# Which biaxial strain in the (100) plane gives Mg2PN3 (Cmc2_1) the wanted strain normal to the plane

To find the biaxial strain in the (100) plane at which the strain normal to the plane of Mg2PN3 (Cmc2_1) is 1.31 %, within 0.20 %, I ran a series of calculations with MACE-MPA-0 in MACE. Bear in mind that the calculations can be set up at -2.4, -1.2, +1.2 and +2.4 % and at no other settings.

At +2.4 %, the first calculation came out at -1.39 %. Since the value was too low and a crystal that is stretched in a plane usually gets thinner across it, the sensible next step was -1.2 %. It gave 0.79 %. The last two runs, joined by a straight line, point to about -2.1 %. I ran the nearest setting available, -2.4 %, which came out at 1.65 %. The search ended without a match. The target of 1.31 % lies between the results for the neighbouring settings -2.4 % and -1.2 %, but neither comes within the tolerance. -2.4 % is the closer one, giving 1.65 %. Interpolating linearly between the two, the target would be reached at about -1.9 %.